### Selecting a crystal from crystals that contain chlorine by its band gap

In this protocol the band gap of 10 crystals that contain chlorine is calculated one crystal after the other with HSE06@PBE in GPAW 26.7.0 until one of them reaches 4.2 eV within 0.2 eV. As a preliminary step, the crystal structures had been relaxed with PBE+D3(BJ), and these structures were then used unchanged.

To guide the search, we use the mean atomic mass, which is known for each candidate and is shown below.

| candidate | structure | mean atomic mass (u) |
|---|---|---|
| CaClF | P3m1 | 32 |
| HfCl4 | P2/c | 64 |
| ZrHfBr2Cl6 | P1 | 64 |
| Zr2Br5Cl3 | P1 | 69 |
| BiCl3 | P-3 | 79 |
| ZnCl2 | P4_2/nmc | 45 |
| SnNCl | P3m1 | 56 |
| Mg2BrCl3 | Pm | 39 |
| Bi2SeSCl2 | Pmc2_1 | 100 |
| GaSbI3Cl3 | P3 | 85 |

Among crystals that contain chlorine, a higher mean atomic mass has in earlier results mostly gone together with a smaller band gap. The search uses this to decide which candidate to try.

The search starts with GaSbI3Cl3, whose band gap is calculated to be 2.5 eV. This is too low, so the next candidate should have a lower mean atomic mass. We choose HfCl4, whose mean atomic mass is 64 u, and obtain 5.4 eV. From the last two results on a straight line, the target lies at about 73 u in mean atomic mass. The run on Zr2Br5Cl3 (69 u) gives 4.2 eV. After three runs, Zr2Br5Cl3 is found to meet the target of 4.2 eV, with a value of 4.2 eV.